The search covers 14 crystals that contain mercury, with a target formation energy of -1.952 eV/atom and a tolerance of 0.050 eV/atom. Calculations are made with PBEsol in GPAW 26.7.0, one candidate at a time. The following table gives the mean atomic mass of each candidate, known in advance.

| candidate | mean atomic mass (u) |
|---|---|
| Zn3Hg3Se2S4 (P3m1) | 90 |
| Hg3PtTeSe3 (P4/mmm) | 145 |
| MgCd2HgTe4 (Pm) | 120 |
| HgAl2Se4 (I-4) | 81 |
| HgP4 (P4_12_12) | 65 |
| ZnHgSe2 (P6_3mc) | 106 |
| Nb2Hg (P6_3/mmc) | 129 |
| Zr2CdHgS6 (R32) | 69 |
| ZnCdHg2S4 (Amm2) | 88 |
| HgGeBi2 (P3m1) | 173 |
| Cd2HgF6 (C2/m) | 60 |
| CdHg2Te3 (Imm2) | 149 |
| Ag2HgSiTeSe3 (Cm) | 101 |
| Na2Li4HgPb (P4/mmm) | 60 |

Earlier results for crystals that contain mercury show that those with a higher mean atomic mass mostly have a higher formation energy. This is used to guide the choice of candidates.

The search starts with CdHg2Te3, for which -0.239 eV/atom is obtained.

Too high. A lower mean atomic mass is chosen next, that of Cd2HgF6 (60 u), which yields -1.920 eV/atom.

Cd2HgF6 meets the target of -1.952 eV/atom with -1.920 eV/atom, after two runs.